## Screening crystals of three elements by minimum direct gap

The search is among 12 crystals of three elements. The target is a minimum direct gap of 0.463 eV, within 0.100 eV. Calculations are made singly, with PBEsol in SIESTA. The crystal structures were relaxed beforehand with LDA. This is a different method. The candidates are listed below, with their known mean atomic mass.

\begin{tabular}{lr}
\hline
candidate & mean atomic mass (u) \\
\hline
AlIn5N6 (P31m) & 57.1 \\
GaIn5N6 (P31m) & 60.7 \\
MgSiO3 (Pnma) & 20.1 \\
MgZn3O4 (C2/m) & 35.6 \\
ScIn3O6 (R3) & 48.5 \\
Si2SnO6 (C222) & 30.1 \\
Zn3SeS2 (Imm2) & 56.5 \\
Zr3HfO8 (Pmm2) & 48.3 \\
Si3Ge3N8 (R3) & 29.6 \\
Zr3GeO8 (Pmm2) & 39.5 \\
TiSi7C8 (P3m1) & 21.3 \\
ZrTiO4 (Pc) & 33.8 \\
\hline
\end{tabular}

For crystals of three elements, earlier results indicate that a higher mean atomic mass mostly goes with a smaller minimum direct gap. The candidates are chosen with this in mind.

The search begins with MgSiO3. It gives 6.112 eV. This is too high. So a crystal with a higher mean atomic mass is taken next: GaIn5N6, with 60.7 u. It gives 0.151 eV. The last two results are joined by a straight line. It meets the target near a mean atomic mass of 58.6 u. So AlIn5N6 is taken, at 57.1 u, and gives 0.449 eV. This is the crystal that was looked for, and the search ends.